We want to find, among 12 films that contain fluorine, a crystal with an ionisation energy of 3.55 eV, allowing 0.30 eV either way. The ionisation energy is calculated one candidate after another with r2SCAN in VASP.

Earlier calculations give the band gap of each candidate, as listed in the table below.

\begin{tabular}{lrrr}
\hline
candidate & crystal structure & film & band gap (eV) \\
\hline
YOF(100) & P4/nmm & 3.8 Å & 4.750 \\
CaZnBiF(100) & P4/nmm & 4.2 Å & 0.443 \\
ThNa2F6(10-10) & P-62m & 10.4 Å & 7.247 \\
K2SiF6(110) & Fm-3m & 8.6 Å & 7.889 \\
Cs2TlMoF6(110) & Fm-3m & 10.1 Å & 1.343 \\
KHF2(100) & I4/mcm & 8.4 Å & 7.742 \\
PbClF(11-20) & P6\_3/mmc & 6.4 Å & 3.771 \\
AgHF2(11-20) & R-3m & 3.7 Å & 2.952 \\
CsSbF6(11-20) & R-3 & 3.8 Å & 6.499 \\
NaF(110) & rock salt & 11.3 Å & 5.827 \\
BaClF(100) & P4/nmm & 8.7 Å & 5.894 \\
BeF2(0001) & P3\_121 & 5.2 Å & 8.228 \\
\hline
\end{tabular}

The search is guided by a trend seen in earlier results for films that contain fluorine. In these, the ones with a larger band gap mostly have a higher ionisation energy as well. First we calculate YOF(100) and obtain an ionisation energy of 5.88 eV. We are above the target and therefore move to a smaller band gap. For Cs2TlMoF6(110), at 1.343 eV, we find 3.54 eV. This crystal is therefore the one we were looking for.